We search 11 crystals of two elements for a density of 19.41 g/cm³, within 0.40 g/cm³, calculating one candidate at a time with SCAN in VASP.

The candidates and their known mean atomic masses are as follows.

```
candidate          mean atomic mass (u)
SnO2 (I4_1/amd)                   50.24
TaAl2 (P6/mmm)                    78.30
NbP (I4_1md)                      61.94
CrC (rock salt)                   32.00
HfSi2 (P6/mmm)                    78.22
ZrN (rock salt)                   52.62
PdIr2 (I4/mmm)                   163.62
PtSi (I-4m2)                     111.58
K3Sb (Fm-3m)                      59.76
GaAu (P4/nmm)                    133.35
BeO (zinc blende)                 12.51
```

The choice of candidate follows a pattern seen earlier for crystals of two elements. Where the mean atomic mass is higher, the density is mostly higher as well.

1. The first candidate is HfSi2, with a density of 8.17 g/cm³.
2. The last value is too low. A higher mean atomic mass points to PdIr2, at 163.62 u, which gives 19.40 g/cm³.

With a value this close to the target of 19.41 g/cm³, this crystal is the answer, found after two runs.